## Matching a target mean nearest-neighbour distance within crystals of space group Cmcm

Which of 13 crystals of space group Cmcm has a mean nearest-neighbour distance of 2.152 Å, within 0.050 Å? Runs with PET-OMat-S in UPET test one candidate at a time. The mean atomic mass is already known for each candidate:

```
candidate  mean atomic mass (u)
HfTi2AlN                  63.04
Mo3B                      74.67
Hf3CN2                    95.92
SrLaCoO4                  49.92
TaCoCu                   101.14
Al2GaN3                   27.62
Li2Ga                     27.87
Li2FeO4                   19.10
LaAu                     167.94
K2AgBi                    98.76
NaCrF3                    26.40
CoRh                      80.92
Si                        28.09
```

The choice uses a trend seen before in crystals of space group Cmcm. Crystals of this kind with a higher mean atomic mass mostly have a larger mean nearest-neighbour distance.

1. The first candidate, Si, gives 2.353 Å.
2. The result is too high. Next is a crystal with a lower mean atomic mass: Li2FeO4, with 19.10 u. It gives 1.765 Å.
3. A straight line through the last two results puts the target at a mean atomic mass of about 25.02 u. Of the candidates left, NaCrF3 comes nearest with 26.40 u, and it gives 2.175 Å.

It meets the target of 2.152 Å within the tolerance. The search stops after three runs.